### Exercise: setting the volume per atom of Si3N4 (I-43d) by changing the strain along [111] under uniaxial stress

Here the task is to tune the strain along [111] under uniaxial stress until the volume per atom of Si3N4 (I-43d) is 9.54 Å³, within 0.01 Å³. The runs are done with PBEsol in the unnamed plane-wave code. The settings you can choose from are -2, -1, 0, +1 and +2 %, and nothing in between can be run.

We start at +1 % and get 9.67 Å³. We move to -1 %, since the value so far is too high and stretching a crystal usually gives it more volume. This run gives 9.54 Å³. The result is within the tolerance, and the search is finished after two runs.